We wanted to find the biaxial strain in the (110) plane at which CdCu2SiTe4 (I-42m) had a mean nearest-neighbour distance of 2.590 Å, give or take 0.002 Å. For that we ran PET-OMat-S in UPET 0.3.1. Only the settings -2.4, -1.2, 0, +1.2 and +2.4 % are admissible for the calculations.

To begin with we ran at -1.2 %, and the result was 2.604 Å. Since stretching a crystal usually moves its atoms apart, and our value was too high, we went to -2.4 % next. It came out at 2.591 Å. That was within the tolerance, so we stopped there.